The strain along a shortest lattice vector under uniaxial stress required for a prescribed minimum direct gap in As4Se3S3 (single layer)

The aim is to find the strain along a shortest lattice vector under uniaxial stress at which the minimum direct gap of As4Se3S3 (single layer) equals 2.025 eV to within 0.008 eV. I use PBEsol calculations carried out with VASP. For this question I was limited to 0, +1, +2 and +4 %.

My first run, at 0 %, gives 1.875 eV. My first result, obtained at one limit of the settings, was below the target. With only one direction left to explore, I ran +1 % next and obtained 1.918 eV. A linear estimate from the last two points gives about +3.5 %. I therefore run at +4 %, the nearest available setting, and get 2.030 eV. This is close enough to 2.025 eV to meet the tolerance, and I stopped there.